The biaxial strain in the (001) plane at which AuPtGe7Sn (P1) reaches a given mean nearest-neighbour distance

This part of the data set asks at which biaxial strain in the (001) plane the mean nearest-neighbour distance of AuPtGe7Sn (P1) reaches 2.632 Å, within 0.001 Å. The answer comes from calculations with PBEsol in CP2K 2026.2. The settings covered by the runs are -4.5, -3, -1.5 and 0 %. No other settings can be checked with this data.

Starting at 0 %, the calculation gives 2.648 Å.

The current value is too high, and stretching a crystal usually moves its atoms apart. The search therefore moves to -3 %, which gives 2.632 Å.

The result is within the tolerance, so the search stops here.